# Tuning the mean nearest-neighbour distance of TaNb3N4 (Pmm2) by adjusting the strain along [010] under uniaxial stress

Which strain along [010] under uniaxial stress gives TaNb3N4 (Pmm2) a mean nearest-neighbour distance of 2.2435 Å, within 0.0020 Å? To find out, we ran PBE calculations in VASP at several settings. The calculations are restricted to the following settings: -3, -1.5, 0, +1.5 and +3 %.

We begin at 0 %, which yields 2.2250 Å.

Because stretching a crystal usually moves its atoms apart, a result that is too low tells us which side of the range to try next. We therefore choose +1.5 % and obtain 2.2354 Å.

Drawing a straight line through the two most recent points gives roughly +2.7 % for the target. The closest setting we can use is +3 %, and it yields 2.2438 Å.

The search is therefore complete after three runs.